Target: a lattice parameter a of 3.1477 Å for Mo (bcc), with a tolerance of 0.0008 Å. We vary the pressure and calculate each case with r2SCAN in VASP 6.6.1. The available runs are at 0, 1.5, 3 and 4.5 GPa only.

Starting from 0 GPa, we obtain 3.1533 Å. The value so far is too high. Since pressure usually shortens the lattice parameters, the next setting to try is 3 GPa, and it gives 3.1421 Å.

A linear estimate through the last two runs points to about 1.5 GPa. We run the nearest setting, 1.5 GPa, and obtain 3.1477 Å. The result matches 3.1477 Å within the tolerance, which ends the search after three runs.